At which strain along [001] under uniaxial stress does the uniaxial stress of Pb2SeS (P2_1/m) come to -0.91 GPa, within 0.10 GPa? This is answered with calculations using MACE-MPA-0 in MACE. At settings other than -2.4, -1.2, +1.2 and +2.4 %, no runs could be done.

Starting at +1.2 % gives a value of 0.49 GPa. Up to this point the value was too high. It is known that more stretching needs more tensile stress, so the search moved to -2.4 % and obtained -0.91 GPa. This is within the tolerance, so the search ended after two runs.